**On the pressure at which CSO (R3m) attains a set volume per atom**

Sought: the pressure at which the volume per atom of CSO (R3m) reaches 17.501 Å³, within 0.400 Å³. This is answered by calculations with HSE06+D3 in VASP. Runs can be performed at the following settings only: 0, 2, 4, 6 and 8 GPa.

First, 6 GPa is tried, giving 15.565 Å³. So far the result is too low. It is known that pressure lowers the volume per atom. The next setting was therefore 2 GPa, which gave 18.457 Å³. A straight line through the two latest results meets the target at about 3.3 GPa. The setting 4 GPa is taken as nearest and gives 16.674 Å³. No available setting satisfies the tolerance. 2 GPa and 4 GPa are neighbours whose results enclose 17.501 Å³, but neither is close enough. 4 GPa is the closest, with 16.674 Å³. Linear interpolation between them gives about 3.1 GPa.